Problem: determine the biaxial strain in the (001) plane that gives PrCo2Si2 (I4/mmm) a mean nearest-neighbour distance of 2.4631 Å ± 0.0010 Å. Method: CHGNet 0.3.0, as run in the chgnet package. The setting can take only the values -1.6, -0.8, 0, +0.8 and +1.6 %, and each run uses one of these.

The search starts at 0 %. The result there is 2.4559 Å.

So far the value is too low. It is known that stretching a crystal usually moves its atoms apart. The search therefore moves to +1.6 %, with the result 2.4718 Å.

The last two results, joined by a straight line, meet the target at about +0.72 %. At +0.8 %, the available setting closest to this, the result is 2.4635 Å.

The result lies within the tolerance of the target value, and the search stops after three runs.